## Searching crystals of the CsCl type for a target Young's modulus

Goal: a Young's modulus of 377.18 GPa, within 10.00 GPa, among 15 crystals of the CsCl type. Candidates are calculated singly with WC in SIESTA.

Before the search, the volume per atom of each candidate is known from previous calculations, as listed below.

\begin{tabular}{lr}
\hline
candidate & volume per atom (Å³) \\
\hline
HfRu & 16.6 \\
VMn & 11.5 \\
TiAg & 17.0 \\
CuPd & 13.0 \\
MnAu & 16.0 \\
AuPd & 15.9 \\
LiPd & 12.8 \\
CsBr & 37.6 \\
TaNb & 17.7 \\
MgZr & 21.3 \\
WMo & 15.7 \\
CaTl & 28.4 \\
ScRu & 16.0 \\
NbW & 16.6 \\
YAg & 22.8 \\
\hline
\end{tabular}

Earlier results hold a useful trend for crystals of the CsCl type. Their Young's moduli mostly fall as their volumes per atom rise, so a larger volume per atom points to a lower Young's modulus, and this guides the choice. First comes CsBr, whose Young's modulus is 26.47 GPa. The result is too low. With a smaller volume per atom of 15.7 Å³, WMo is next and gives 374.88 GPa. Its value matches the target of 377.18 GPa within the tolerance, so this is the crystal we were looking for.